On the strain along [110] under uniaxial stress required for a given mean nearest-neighbour distance of Al2SbAs (P-4m2)

Which strain along [110] under uniaxial stress brings the mean nearest-neighbour distance of Al2SbAs (P-4m2) to 2.5428 Å, within 0.0006 Å? Calculations with PET-MAD-S 1.6 in UPET can answer this. Runs are possible at -2, -1, 0, +1 and +2 % and at no other settings.

At 0 %, the calculation gives 2.5396 Å. At this point the result is too low. It is known that stretching a crystal usually moves its atoms apart, so the search moves to +1 %. This gives 2.5429 Å. This agrees with 2.5428 Å within the tolerance, so no further runs are needed.